A target maximum zone-centre phonon frequency without LO shift among crystals with the hcp structure

The target is a maximum zone-centre phonon frequency without LO shift of 154.1 cm⁻¹, with a tolerance of 5.0 cm⁻¹, and the candidates are 9 crystals with the hcp structure. Their maximum zone-centre phonon frequency without LO shift is calculated one by one with MACE-MPA-0 in MACE. The mean nearest-neighbour distance of each candidate, known from earlier calculations, is listed in the table below.

\begin{tabular}{lr}
\hline
candidate & mean nearest-neighbour distance (Å) \\
\hline
Pt & 2.7807 \\
Ta & 2.8917 \\
Mg & 3.1751 \\
Ir & 2.7265 \\
Y & 3.5301 \\
Fe & 2.4089 \\
Na & 3.7197 \\
Rh & 2.7065 \\
Zr & 3.1957 \\
\hline
\end{tabular}

Among crystals with the hcp structure, earlier results show that those with a larger mean nearest-neighbour distance mostly have a lower maximum zone-centre phonon frequency without LO shift. This trend guided the choice of candidates. Starting with Ir, the calculated maximum zone-centre phonon frequency without LO shift is 178.0 cm⁻¹. This is too high, so a crystal with a larger mean nearest-neighbour distance is tried next: Ta, whose mean nearest-neighbour distance is 2.8917 Å. It gives 122.2 cm⁻¹. A straight line through the last two results puts the target at a mean nearest-neighbour distance of about 2.7973 Å. Of the remaining candidates, Pt comes nearest, with 2.7807 Å, and it gives 154.7 cm⁻¹. The result agrees with the target of 154.1 cm⁻¹ within the tolerance, and the search among the crystals ends here.